This example searches 16 crystals of space group P3m1 for a mean nearest-neighbour distance of 2.394 Å, within 0.040 Å. Using CP2K with LDA, we calculate the candidates one by one.

For each candidate we already know the mean atomic mass, as the following table shows.

```
candidate   mean atomic mass (u)
In3P2N                        70
Y2GeSb2Te7                   116
VAsCl                         54
GaInTeSe2                     94
Al2Ga4P3N3                    39
Al2PN                         25
SnPbSeS                      109
GaInS2                        62
Al3Sb2N                       56
InAgSe2                       95
Al2GaP3                       36
GaB2PN2                       25
Si5Ge                         36
AlInB2N4                      27
Si11C                         27
Ge2C                          52
```

The choice is guided by earlier results for crystals of space group P3m1. In these, a higher mean atomic mass mostly comes with a larger mean nearest-neighbour distance.

The first candidate is Al3Sb2N, with a mean nearest-neighbour distance of 2.265 Å. Below the target: a higher mean atomic mass is needed, and GaInS2, at 62 u, gives 2.414 Å. With this result the search ends: this crystal is the one that was looked for.